Searching crystals that contain gallium for a given bulk modulus

I look for a bulk modulus of 156.4 GPa, within 5.0 GPa, among 13 crystals that contain gallium. The calculations are done with SevenNet-0 in SevenNet 0.13.0, one crystal at a time.

For each candidate the mean nearest-neighbour distance is already available from earlier calculations. I list them here.

| candidate | structure | mean nearest-neighbour distance (Å) |
|---|---|---|
| GaIn7N8 | Pmm2 | 2.13 |
| Ti2AlGaO6 | R3 | 1.94 |
| AlGaIn2Cd2O8 | C2/m | 2.05 |
| AlGa4SbAs4 | R3m | 2.50 |
| Ga2In5As6P | R3m | 2.58 |
| AlGa4P2N3 | Cm | 2.05 |
| Al5GaAs2N4 | P31m | 2.00 |
| YGaN2 | P4/mmm | 2.31 |
| AlGa3Sb2P2 | Pmm2 | 2.47 |
| ScAlGaInSe6 | Cm | 2.54 |
| Zn3AlGaO6 | R3m | 1.96 |
| Zr3Ga2Cu4 | P-62m | 2.56 |
| AlGa3Bi2As2 | Cm | 2.55 |

Within crystals that contain gallium, earlier results point to a trend: the mean nearest-neighbour distance and the bulk modulus mostly move in opposite directions. I choose the next candidate with this in mind.

To begin, I calculate AlGaIn2Cd2O8 and obtain a bulk modulus of 141.4 GPa. Since the value lies below the target, I choose a crystal with a smaller mean nearest-neighbour distance. This is Zn3AlGaO6 (1.96 Å), which gives 157.6 GPa. This is close enough to the target of 156.4 GPa, so I stop here with this crystal after two runs.